Target in-plane stress for TiMn2 (P6_3/mmc): search over biaxial strain in the (0001) plane

Calculations with SevenNet-0 in SevenNet are used to determine the biaxial strain in the (0001) plane at which the in-plane stress of TiMn2 (P6_3/mmc) equals 1.723 GPa, within 0.500 GPa. Calculations are available only at the following settings: -2, -1, +1 and +2 %.

A first calculation at -1 % gives -2.310 GPa. It is known that more stretching needs more tensile stress. As the value was too low, the search moved to +2 %, and the result was 3.982 GPa.

A straight line through the last two runs reaches the target at about +0.9 %. The nearest available setting is +1 %, which gives 2.057 GPa. This lies within the tolerance of the target value, and the search ends here.